Search over strain along [100] under uniaxial stress for a target volume per atom of TaW2MoP4 (Pmm2)

At which strain along [100] under uniaxial stress does the volume per atom of TaW2MoP4 (Pmm2) reach 14.93 Å³, within 0.01 Å³? SevenNet-0 calculations in SevenNet answer this. Runs can be done only at 0, +1, +2 and +3 %.

The run at 0 % comes first and returns 14.88 Å³. So far the result is too low, and stretching a crystal usually gives it more volume. The search therefore moves to +1 % and obtains 14.93 Å³. The result is close enough to 14.93 Å³, and the search ends here.